The target is a maximum zone-centre phonon frequency without LO shift of 435 cm⁻¹, with a tolerance of 30 cm⁻¹. There are 13 crystals of space group Fm-3m to choose from. Each maximum zone-centre phonon frequency without LO shift comes from a SevenNet-0 calculation in SevenNet 0.13.0.

Each candidate has a known mean nearest-neighbour distance from previous calculations. The table shows these values.

| candidate | mean nearest-neighbour distance (Å) |
|---|---|
| Ca2CuWO6 | 2.113 |
| Cs2LiLaI6 | 3.276 |
| K2CuPbCl6 | 2.740 |
| YAg2AuCl6 | 2.841 |
| Ba2NiMoO6 | 2.164 |
| K3LaBr6 | 3.212 |
| Ag2SeBr6 | 2.771 |
| BaCaHf2O6 | 2.250 |
| KSbF6 | 2.010 |
| La2VCuS6 | 2.490 |
| K3CeF6 | 2.536 |
| Ca2TiMnO6 | 2.065 |
| ZrNbPb2O6 | 2.225 |

The choice of candidate relies on earlier results for crystals of space group Fm-3m. In those results, the maximum zone-centre phonon frequency without LO shift is mostly lower where the mean nearest-neighbour distance is larger.

For Ca2TiMnO6, the first candidate, the maximum zone-centre phonon frequency without LO shift is 807 cm⁻¹. The value exceeds the target. The search moves to a larger mean nearest-neighbour distance. K3CeF6 has 2.536 Å and gives 444 cm⁻¹. This crystal meets the target. No further candidates were checked.